One by one, 10 crystals of four elements can be calculated with PBEsol in the unnamed code. The question is which of them has a bulk modulus of 68 GPa, within 3 GPa. From earlier calculations, the volume per atom of each candidate is already known:

| candidate | volume per atom (Å³) |
|---|---|
| LaMnPO (P4/nmm) | 16.262 |
| Mg4ZrGeO8 (I-4) | 12.968 |
| HfTi2NbN4 (P4/mmm) | 10.233 |
| AlGaAsP3 (P3m1) | 20.667 |
| Ti12GaIn2Sn (P-6m2) | 17.006 |
| SrCaCu2P2 (P-3m1) | 18.916 |
| CaMgBiF (P4/nmm) | 21.937 |
| InCdSbS (R3m) | 29.759 |
| LiTa2AgTe6 (C2/m) | 24.679 |
| Al2GaInSb4 (Pmm2) | 30.250 |

Among crystals of four elements, a larger volume per atom has mostly gone with a lower bulk modulus in earlier results, and the search uses this to pick candidates.

We begin with LiTa2AgTe6. Its bulk modulus comes out as 54 GPa.

Since the result is too low, the search turns to CaMgBiF, whose volume per atom is smaller at 21.937 Å³. Its result is 46 GPa.

Here the rule of thumb fails: CaMgBiF takes the result away from the target. Clearly the volume per atom is not the whole story, and the search goes on. Since the result is too low, the search turns to AlGaAsP3, whose volume per atom is smaller at 20.667 Å³. Its result is 68 GPa.

That matches the target of 68 GPa within the tolerance, so the search ends with this crystal.